**Finding a crystal of the right minimum direct gap among crystals that contain titanium**

The task is to find which of 9 crystals that contain titanium has a minimum direct gap of 4.212 eV, within 0.060 eV. The minimum direct gap is calculated for one candidate at a time, with PBE+D2 in Quantum ESPRESSO 7.5. The geometries were taken from an earlier relaxation with PBE, a method different from the one used here. What we know beforehand is the mean atomic mass of every candidate, listed here:

```
candidate           mean atomic mass (u)
TiSi2O6 (C222)                        22
Sr2ZrTiO6 (P4/mmm)                    41
TiSiO4 (P2)                           23
ZrTiO4 (P2_12_12)                     34
Ca2ZrTiO6 (P4/mmm)                    32
ZrTiO4 (P-4m2)                        34
Rb3TiF7 (P4/mbm)                      40
ZrTiO4 (I-4m2)                        34
TiO2 (P6_222)                         27
```

For crystals that contain titanium, earlier results indicate that the mean atomic mass and the minimum direct gap mostly move in opposite directions, with a higher mean atomic mass going with a smaller minimum direct gap. We let this guide the search.

1. For the first candidate, Rb3TiF7, the calculation gives 3.136 eV.
2. The value is too low. A lower mean atomic mass should help, so we take TiO2, whose mean atomic mass is 27 u, and obtain 3.429 eV.
3. Since the result is below the target, we turn to a crystal with a lower mean atomic mass, namely TiSi2O6 (22 u). It gives 4.173 eV.

We have therefore found the crystal in question and can stop here.